Using PBEsol in Quantum ESPRESSO, we calculate the change in volume per atom of 9 indium-doped crystals one at a time until one reaches 6.1 %, within 0.2 %. As a starting point, the following table gives the distance to the site's neighbours of each candidate, taken from earlier calculations.

| candidate | crystal structure | defect | mean distance to neighbours (Å) |
|---|---|---|---|
| NaTlO2 | R-3m | In-doped, cell of 28 atoms | 2.216 |
| MgGePb2N4 | I-4 | In-doped, cell of 32 atoms | 2.153 |
| MoSiC2 | R3m | In-doped, cell of 28 atoms | 2.196 |
| NbCrMo2N4 | P-6m2 | In-doped, cell of 32 atoms | 2.218 |
| CdAs2 | I4_122 | In-doped, cell of 24 atoms | 2.750 |
| CdSe | zinc blende | In-doped, cell of 32 atoms | 2.691 |
| WO3 | P4/ncc | In-doped, cell of 32 atoms | 2.057 |
| ZnAu2SnTe4 | I-42m | In-doped, cell of 32 atoms | 2.813 |
| Al2Ga4As3N3 | P3m1 | In-doped, cell of 36 atoms | 2.284 |

Earlier results for indium-doped crystals show that those with a larger distance to the site's neighbours mostly have a smaller change in volume per atom. This trend guides the choice among the candidates.

Starting with In-doped MoSiC2, we obtain a change in volume per atom of 3.0 %. Since the value is too low, we move to a crystal with a smaller distance to the site's neighbours, namely In-doped WO3 at 2.057 Å. Its result is 6.1 %. That crystal meets the target within the tolerance, so the search concludes here, having taken two runs.